## Finding a crystal of chosen mean nearest-neighbour distance among crystals of space group Imm2 that contain carbon

Target: a mean nearest-neighbour distance of 2.039 Å, within 0.010 Å, among 10 crystals of space group Imm2 that contain carbon. Each candidate is calculated in turn using r2SCAN in VASP 6.6.1. The candidates are listed below with their mean atomic mass, which is already known.

| candidate | mean atomic mass (u) |
|---|---|
| Si5GeC4 | 26.1 |
| Zr2Hf2NbC3N2 | 69.6 |
| Hf2Ta2NbC5 | 87.2 |
| Si3C2 | 21.7 |
| HfTa2W2C5 | 96.8 |
| Ge3C2 | 48.4 |
| GeSnC | 67.8 |
| TiTa2W2C5 | 83.8 |
| ZrTa2W2C5 | 88.1 |
| Hf2AlC | 99.0 |

Earlier results suggest that, within crystals of space group Imm2 that contain carbon, the mean nearest-neighbour distance is mostly larger where the mean atomic mass is higher. This informs the next choice.

1. A first calculation, for HfTa2W2C5, gives 2.209 Å.
2. The last result is too high, so a crystal with a lower mean atomic mass comes next: GeSnC, at 67.8 u. It gives 2.162 Å.
3. That is too high. The next candidate has a lower mean atomic mass: Ge3C2 (48.4 u), which gives 2.033 Å.

The search ends with this crystal, which meets the target after three runs.